**Solution sheet: volume per atom of crystals of the CsCl type**

Task: among 8 crystals of the CsCl type, find one with a volume per atom of 35.7 Å³, within 0.9 Å³. Each candidate is calculated in turn with BLYP in VASP. The mean atomic mass of each candidate is already known:

<table>
<tr><th>candidate</th><th>mean atomic mass (u)</th></tr>
<tr><td>AlNi</td><td>42.84</td></tr>
<tr><td>AlP</td><td>28.98</td></tr>
<tr><td>TiAl</td><td>37.42</td></tr>
<tr><td>PbS</td><td>119.63</td></tr>
<tr><td>ZnCu</td><td>64.46</td></tr>
<tr><td>KBr</td><td>59.50</td></tr>
<tr><td>PbSe</td><td>143.09</td></tr>
<tr><td>PbTe</td><td>167.40</td></tr>
</table>

Among crystals of the CsCl type, earlier results link mean atomic mass and volume per atom. A higher mean atomic mass mostly means a larger volume per atom. We pick candidates on that basis. We begin with AlNi and get 12.5 Å³. The value is too low. A higher mean atomic mass should help, so we try PbSe (143.09 u). It gives 29.5 Å³. This is too low, so we need a higher mean atomic mass. PbTe has 167.40 u. Its result is 35.2 Å³. So this is the crystal we wanted. It meets 35.7 Å³.